For K3AuO (Pm-3m), the share of K replaced by Rb giving a volume per atom of 32.46 Å³, to within 0.20 Å³, was sought through a series of calculations with MACE-MPA-0 in MACE. Only the settings 0, 33.3, 66.7 and 100 % were open to calculation.

At 33.3 %, the starting point, the result was 30.93 Å³. Because the value was too low and the direction of change was not yet known, 66.7 % was tried next, with a result of 32.56 Å³. This met the tolerance, and the search stopped after two runs. Interpolation between the runs placed the exact value of 32.46 Å³ at roughly 64.7 %.